The aim here is to find the biaxial strain in the (010) plane at which the volume per atom of Si5Ge2SnC4 (Cm) equals 14.799 Å³ to within 0.020 Å³. The calculations use r2SCAN as implemented in VASP. Calculations are available only at 0, +0.75, +1.5 and +2.25 %.

The search starts at +1.5 %, where the result is 14.676 Å³.

So far the value is too low. It is known that stretching a crystal usually gives it more volume. The next run accordingly used +2.25 % and obtained 14.803 Å³. The run at +2.25 % gives 14.803 Å³, which meets the target of 14.799 Å³. The search took two runs.